The task here is to find, among 15 crystals of space group P-3m1, a crystal whose minimum direct gap is 1.4 eV within 0.1 eV. Each candidate is calculated in turn with PBE in Quantum ESPRESSO 7.5. The geometries entering these calculations come from an earlier relaxation with PBEsol.

For every candidate we already know the mean atomic mass, as given in the following table.

| candidate | mean atomic mass (u) |
|---|---|
| Ba3SrBi2O9 | 70.77 |
| Li2CuCl3 | 30.63 |
| CsMo2BO8 | 38.63 |
| YAl2N3 | 30.82 |
| CaMg2Sb2 | 66.44 |
| CaCd2As2 | 82.95 |
| LiSbTe2 | 95.97 |
| K2GeF6 | 29.42 |
| CsAlMo2O8 | 39.98 |
| LaYO3 | 55.16 |
| In2O3 | 55.53 |
| Al2InN3 | 35.13 |
| W2MoO9 | 50.64 |
| YGa2InO6 | 43.92 |
| La2O3 | 65.16 |

The search is guided by a trend seen in earlier results for crystals of space group P-3m1, namely that those with a higher mean atomic mass mostly have a smaller minimum direct gap.

1. Our first calculation is for CsMo2BO8, and the result is 3.5 eV.
2. Since the value is too high, we choose La2O3, which has a higher mean atomic mass of 65.16 u. The calculation yields 4.0 eV.
3. Contrary to the rule of thumb, La2O3 takes us further from the target. The mean atomic mass evidently does not decide the matter alone, and we continue. We are above the target, so a crystal with a higher mean atomic mass comes next. For LiSbTe2, with 95.97 u, the value is 0.8 eV.
4. Drawing a straight line through the last two results, we expect the target near a mean atomic mass of 90.19 u. The closest remaining candidate is CaCd2As2 (82.95 u), which yields 0.4 eV.
5. For CaCd2As2 the value has moved the wrong way, although the mean atomic mass suggested otherwise. This is a reminder that the mean atomic mass is only a rough guide, and the search continues. To raise the value, the next candidate is Ba3SrBi2O9, with a lower mean atomic mass, namely 70.77 u. Its result is 0.5 eV.
6. Since the value is too low, we choose CaMg2Sb2, which has a lower mean atomic mass of 66.44 u. The calculation yields 1.4 eV.

With this value inside the tolerance, the search is complete after six runs, and this crystal is the one sought.